The goal is a longitudinal speed of sound of 5.380 km/s, within 0.100 km/s. We test 12 crystals that contain silicon one by one, using PBEsol in VASP.

Known values of volume per atom from earlier calculations:

```
candidate	volume per atom (Å³)
HfPtRuSi2 (I-4m2)	15.2
Hf4SiGe3S4 (I-42m)	16.7
HfSi2C3 (Cmc2_1)	11.7
Si3As4 (P-43m)	21.2
SiSn (P6_3mc)	26.9
NbPdSi (Pnma)	14.8
Co3PdSi4 (R3)	11.4
PdSi (Pnma)	14.5
Mg2Si (antifluorite)	21.1
LuIn2Si (P4/mmm)	21.0
NbWSi4 (P4/mmm)	13.9
HfMoSi (Ima2)	16.0
```

For crystals that contain silicon, volume per atom and longitudinal speed of sound mostly move in opposite directions in earlier results. A larger volume per atom therefore suggests a lower longitudinal speed of sound.

For NbPdSi, the first candidate, the longitudinal speed of sound is 6.292 km/s. Since the value is too high, we try Hf4SiGe3S4. Its volume per atom of 16.7 Å³ is larger. The result is 5.439 km/s. This is the crystal sought. In total, two runs were made.